Target: a minimum direct gap of 1.90 eV for Rb2TaNbO6 (Pmm2), within 0.02 eV. Parameter: pressure. Method: PBEsol in GPAW 26.7.0. Permitted settings for the runs: 0, 5, 10 and 20 GPa.

A first calculation at 5 GPa yields 2.06 eV. Too high. With a single point the direction is undetermined, so 20 GPa is tried next and gives 1.90 eV. This meets the target of 1.90 eV within the tolerance, and the search stops here.